## Searching crystals that contain nitrogen for a wanted heat capacity at 300 K

Using PBEsol in VASP, we calculate the heat capacity at 300 K of 11 crystals that contain nitrogen one by one until we find a heat capacity at 300 K of 22.31 J/(K·mol of atoms) within 0.20 J/(K·mol of atoms).

Earlier calculations give the mean nearest-neighbour distance of each candidate, as listed in the table below.

| candidate | mean nearest-neighbour distance (Å) |
|---|---|
| AlB2N3 (P3m1) | 1.592 |
| NaTaN2 (R-3m) | 2.200 |
| Ti2VCN2 (I4/mmm) | 2.070 |
| TiSiN2 (R-3m) | 1.975 |
| Al6AsN5 (P31m) | 1.940 |
| SrCa3Br2N2 (Pm) | 2.607 |
| YScGaN3 (P3m1) | 2.239 |
| LuTi3N4 (Pm-3m) | 2.169 |
| YTi3N4 (Pm-3m) | 2.194 |
| In4SbN3 (P-43m) | 2.293 |
| Ti4CN3 (Pm-3m) | 2.113 |

In earlier work on crystals that contain nitrogen, crystals with a larger mean nearest-neighbour distance mostly had a higher heat capacity at 300 K. We rely on this trend, within crystals that contain nitrogen, to pick the next candidate.

1. Starting with Ti2VCN2, we find a heat capacity at 300 K of 18.34 J/(K·mol of atoms).
2. As the value falls short of the target, the next candidate is chosen with a larger mean nearest-neighbour distance. This is YScGaN3 (2.239 Å), which yields 20.42 J/(K·mol of atoms).
3. Fitting a straight line to the last two results points to a mean nearest-neighbour distance of about 2.393 Å. The nearest candidate left is In4SbN3 with 2.293 Å, and we find 22.19 J/(K·mol of atoms).

So this is the crystal we were looking for.